Worked exercise: finding the biaxial strain in its plane that gives TiSe2 (single layer) a chosen film height

Exercise: find the biaxial strain in its plane for which the film height of TiSe2 (single layer) equals 3.03 Å to within 0.01 Å. We use PBEsol, as implemented in GPAW 26.7.0. Only the settings -1.2, 0, +1.2 and +2.4 % are available for the calculations.

At -1.2 %, the calculation gives 3.15 Å. The first setting lies at the end of the range. Its value is too high. So the search continues on the one side that is left, with +1.2 %. This gives 3.08 Å.

We draw a straight line through the last two results. It meets the target near +2.9 %. We run at +2.4 %, the closest setting, and get 3.04 Å. The tolerance is met. The search took three runs.